For BN (wurtzite), the goal is a mean nearest-neighbour distance of 1.5388 Å within 0.0020 Å, and the biaxial strain in the (10-10) plane that gives it is sought through PBEsol calculations in GPAW. The available settings were limited to -3, -2, -1 and 0 %.

With the setting at 0 %, the first result is 1.5586 Å.

The value so far is too high. Since stretching a crystal usually moves its atoms apart, the next setting is -2 %, which gives 1.5383 Å.

That result lies close enough to 1.5388 Å, so no further run is needed.